Screening crystals of three elements for a target mean nearest-neighbour distance

Aim: among 11 crystals of three elements, find one with a mean nearest-neighbour distance of 2.542 Å, within 0.030 Å. Candidates are calculated one by one with SevenNet-l3i5 in SevenNet 0.13.0. Candidates with their known mean atomic mass:

\begin{tabular}{lrr}
\hline
candidate & structure & mean atomic mass (u) \\
\hline
AuPtSi2 & P2\_1/m & 112.1 \\
BaVS3 & P6\_3/mmc & 56.9 \\
CaPb2O5 & C2/c & 66.8 \\
Sn5Se3S2 & C2/m & 89.5 \\
V6FeAu & Pm-3 & 69.8 \\
AgBiO3 & R-3 & 73.0 \\
In2BiN & P4/nmm & 113.2 \\
Mg5ZnO6 & R3 & 23.6 \\
VCrO4 & Cmmm & 27.8 \\
TaAgW3 & Cm & 168.1 \\
Hf2TiC3 & Immm & 73.5 \\
\hline
\end{tabular}

Among crystals of three elements, those with a higher mean atomic mass have mostly had a larger mean nearest-neighbour distance in earlier results. The choice follows this trend.

Starting with CaPb2O5, the mean nearest-neighbour distance comes out as 2.129 Å.

Being below the target, this result points to a crystal with a higher mean atomic mass. In2BiN, whose mean atomic mass is 113.2 u, gives 2.551 Å.

This crystal meets the target within tolerance, found after two runs. End of search.